Band gap of Si2N2O (Cmc2_1) as a function of strain along [001] under uniaxial stress

The strain along [001] under uniaxial stress is varied until the band gap of Si2N2O (Cmc2_1) equals 5.00 eV to within 0.01 eV. Each run is a calculation with PBEsol in VASP 6.6.1. The set of admissible settings is restricted to -1, 0, +1 and +2 %.

The first run, at 0 %, gives 4.94 eV. This is too low. Since a single run does not show in which direction to move, a second run is made at −1 %, giving 5.00 eV. This result is within the tolerance, and the search ends after two runs.